Looking through films with (001) faces that contain copper for a crystal of the right surface energy

Out of 10 films with (001) faces that contain copper, which one has a surface energy of 1.54 J/m², to within 0.06 J/m²? I calculated the candidates one by one with EAM in LAMMPS. For each candidate we already have the mean nearest-neighbour distance from earlier calculations:

```
candidate      crystal structure    film  mean nearest-neighbour distance (Å)
Al5Cu(001)                  P2/m  20.0 Å                                2.650
NiCu2(001)                  Immm  11.2 Å                                2.505
NiCu4(001)                  C2/m  10.9 Å                                2.507
Ni2Cu3(001)                 C2/m  10.6 Å                                2.482
Al4Cu(001)                  I4/m   7.9 Å                                2.642
AlCu(001)                   Pmmn  10.3 Å                                2.510
Al2Cu3(001)                 C2/m  12.9 Å                                2.512
AlCu5(001)                  P2/m  19.0 Å                                2.548
TiCu2(001)                  Cmcm   8.7 Å                                2.570
Co2Ni2Cu(001)               Immm  18.6 Å                                2.484
```

To choose the next candidate, it helps that for films with (001) faces that contain copper a larger mean nearest-neighbour distance has mostly gone with a lower surface energy in earlier results.

1. The first candidate is Ni2Cu3(001), with a surface energy of 2.84 J/m².
2. Since the result is too high, I moved to a crystal with a larger mean nearest-neighbour distance, namely TiCu2(001) (2.570 Å), which gives 1.56 J/m².

That is within tolerance, so this crystal is the answer to the search.